We want to know the strain along [010] under uniaxial stress at which NbWSe2S2 (Pm) has a density of 7.145 g/cm³, to within 0.007 g/cm³. The runs below were done with PBE+D3(BJ) in GPAW. Calculations are available only at the following settings: -1.5, -0.75, 0, +0.75 and +1.5 %.

We start at 0 %, which gives 7.174 g/cm³. We know that stretching a crystal usually lowers its density. With the value too high, the next run uses +1.5 % and gives 7.110 g/cm³.

The last two runs, joined by a straight line, point to about +0.68 %. The nearest available setting is +0.75 %. It gives 7.141 g/cm³. That is close enough to the target of 7.145 g/cm³, and the search ends after three runs.